### Choice of the strain along [0001] under uniaxial stress for a wanted uniaxial stress in ZrVCN (R3m)

The strain along [0001] under uniaxial stress is sought at which the uniaxial stress of ZrVCN (R3m) reaches 4.34 GPa, within 0.40 GPa. This is answered by calculations with PBEsol in SIESTA 5.4.2. Calculations can be carried out at -1, -0.5, +0.5 and +1 %, and at no other settings.

The search is started at −1 %. The result is −4.15 GPa. +0.5 % is chosen next. The reason is that the current value is too low and more stretching needs more tensile stress. The run at +0.5 % gives 2.05 GPa.

By a linear estimate, about +1.05 % is needed. This is rounded to +1 %. There, 4.12 GPa is obtained. This lies within the tolerance of the target. The search is finished after three runs.